Sought is the pressure that brings the volume per atom of LaLuO3 (P3m1) to 14.312 Å³, to within 0.050 Å³, as calculated with PBEsol in GPAW. At settings other than 0, 3, 6 and 12 GPa, no runs are possible.

To begin, 12 GPa is tried, giving 13.238 Å³. Here the value is too low. It is known that pressure lowers the volume per atom, so 6 GPa is chosen next. The run gives 13.718 Å³.

By a linear estimate from the last two runs, the target lies near -1.4 GPa. The closest setting available, 0 GPa, gives 14.308 Å³. The search therefore ends here, after three runs, with a result close enough to 14.312 Å³.